Crystals of space group Pm: selection by mean nearest-neighbour distance

The aim was to find which of 10 crystals of space group Pm had a mean nearest-neighbour distance of 2.649 Å, within 0.030 Å. The mean nearest-neighbour distance was calculated with PBEsol in the unnamed plane-wave code for one candidate at a time. Values of the mean atomic mass, already known for every candidate, are given in the table below.

```
candidate    mean atomic mass (u)
Al2GaInN4                   36.82
CrAg6GeS8                   64.27
Ta2RuCN2                    83.83
Pd3Pt3Si2Ge                114.81
HfTiSiGeO8                  37.92
HfTi7Si8                    46.14
Zr2TiPtSi4                  67.22
TiCo4Ni3Si4                 47.67
Mg2SiSnN4                   31.43
GeSn2Pb4C                  143.86
```

The choice of candidates was guided by earlier results for crystals of space group Pm, in which the mean nearest-neighbour distance was mostly larger where the mean atomic mass was higher.

Starting with CrAg6GeS8, the calculation gave 2.276 Å.

Being too low, the result led to the choice of Pd3Pt3Si2Ge, a crystal with a higher mean atomic mass of 114.81 u, which yielded 2.471 Å.

As the value fell short of the target, the next candidate was GeSn2Pb4C, whose mean atomic mass was higher at 143.86 u. The result was 2.629 Å.

This crystal satisfied the requirement of 2.649 Å, and the search closed after three runs.